Which of 12 films with (001) faces that contain palladium has a density of states near the Fermi level of 0.90 states/eV per atom, within 0.04 states/eV per atom? The density of states near the Fermi level is calculated for one candidate at a time with r2SCAN in the unnamed code. The table below lists the mean nearest-neighbour distance of each candidate, as known from earlier calculations.

```json
[
  {"candidate": "Ni3PdSi4(001)", "crystal structure": "–", "film": "11 Å, Pd at the surface", "mean nearest-neighbour distance (Å)": 2.28},
  {"candidate": "V4Pd5(001)", "crystal structure": "I4/mmm", "film": "7.4 Å", "mean nearest-neighbour distance (Å)": 2.50},
  {"candidate": "Ni4PdSi5(001)", "crystal structure": "–", "film": "14 Å, Pd at the surface", "mean nearest-neighbour distance (Å)": 2.28},
  {"candidate": "AlPd8(001)", "crystal structure": "–", "film": "8 Å, Al at the surface", "mean nearest-neighbour distance (Å)": 2.64},
  {"candidate": "NiPdGe(001)", "crystal structure": "P4/nmm", "film": "18.6 Å", "mean nearest-neighbour distance (Å)": 2.41},
  {"candidate": "NiPdSiGe(001)", "crystal structure": "P2_1", "film": "16.7 Å", "mean nearest-neighbour distance (Å)": 2.36},
  {"candidate": "PdSe2(001)", "crystal structure": "Pa-3", "film": "12.7 Å", "mean nearest-neighbour distance (Å)": 2.45},
  {"candidate": "PdSi(001)", "crystal structure": "–", "film": "12 Å, Si at the surface", "mean nearest-neighbour distance (Å)": 2.42},
  {"candidate": "NiPdSi2(001)", "crystal structure": "P2_1/m", "film": "17.8 Å", "mean nearest-neighbour distance (Å)": 2.31},
  {"candidate": "AlPd4Si3(001)", "crystal structure": "–", "film": "12 Å, Al at the surface", "mean nearest-neighbour distance (Å)": 2.42},
  {"candidate": "AlGaPd16(001)", "crystal structure": "–", "film": "8 Å, Ga at the surface", "mean nearest-neighbour distance (Å)": 2.66},
  {"candidate": "ThPd(001)", "crystal structure": "Pnma", "film": "5.8 Å", "mean nearest-neighbour distance (Å)": 2.83}
]
```

The choice is guided by a trend seen in earlier results for films with (001) faces that contain palladium. In these, the density of states near the Fermi level is mostly higher where the mean nearest-neighbour distance is larger. For Ni4PdSi5(001), the first candidate, the calculation yields 0.31 states/eV per atom. The value lies below the target. A larger mean nearest-neighbour distance is called for, and V4Pd5(001), at 2.50 Å, gives 0.87 states/eV per atom. This lies within the tolerance. This crystal is the one that was sought.